This memo tracks a search over 13 crystals with the rock-salt structure. Target longitudinal speed of sound: 2.62 km/s, within 0.20 km/s. Runs use r2SCAN in VASP 6.6.1, one crystal at a time. The table lists the mean nearest-neighbour distance for each candidate, from earlier calculations.

<table>
<tr><th>candidate</th><th>mean nearest-neighbour distance (Å)</th></tr>
<tr><td>TiAs</td><td>2.5878</td></tr>
<tr><td>LaS</td><td>2.9416</td></tr>
<tr><td>SrO</td><td>2.5847</td></tr>
<tr><td>KI</td><td>3.5474</td></tr>
<tr><td>HfAs</td><td>2.6958</td></tr>
<tr><td>NbN</td><td>2.2246</td></tr>
<tr><td>CdSe</td><td>2.8471</td></tr>
<tr><td>KBr</td><td>3.3042</td></tr>
<tr><td>LaTe</td><td>3.2456</td></tr>
<tr><td>InN</td><td>2.3312</td></tr>
<tr><td>SrSe</td><td>3.1396</td></tr>
<tr><td>PbS</td><td>2.9874</td></tr>
<tr><td>ScP</td><td>2.6618</td></tr>
</table>

The choice follows a trend seen in earlier results. For crystals with the rock-salt structure, those with a larger mean nearest-neighbour distance mostly have a lower longitudinal speed of sound.

The first run is on SrSe. It gives 4.36 km/s. The result is above target. We move to a larger mean nearest-neighbour distance and pick KBr (3.3042 Å). Result: 3.18 km/s. Too high, so we look for a larger mean nearest-neighbour distance. KI has 3.5474 Å. It gives 2.63 km/s. This is the crystal in question, and the search is done.